## Target lattice parameter c of In7Au4Sb (Amm2): scan over pressure

The aim was to find the pressure at which the lattice parameter c of In7Au4Sb (Amm2) reached 12.902 Å, within 0.010 Å. This was answered with PET-OMAD-S calculations in UPET 0.3.1. No runs were possible between or beyond the listed settings, which were 0, 1, 2, 3 and 4 GPa.

The run at 0 GPa came first and gave 13.131 Å.

The result up to this point was too high, and pressure usually shortens the lattice parameters. The search therefore went on with 1 GPa, which gave 13.068 Å.

The last two runs, joined by a straight line, met the target near 3.6 GPa. The next run used 4 GPa, as near as was available, and gave 12.901 Å.

This was close enough to 12.902 Å, and the search was closed after three runs.